The strain along [0001] under uniaxial stress at which Co3Ge2 (P-6m2) attains a uniaxial stress of 1.1 GPa, within 0.3 GPa, is sought through calculations with CHGNet 0.3.0 in the chgnet package. Results are available solely for -1.5, -0.75, +0.75 and +1.5 %.

Initially, at −0.75 %, the value is −1.6 GPa. With the current value too low, the search moves to +0.75 %, because more stretching needs more tensile stress. This setting gives 1.3 GPa. The result matches the target of 1.1 GPa within the tolerance, so the search ends after two runs.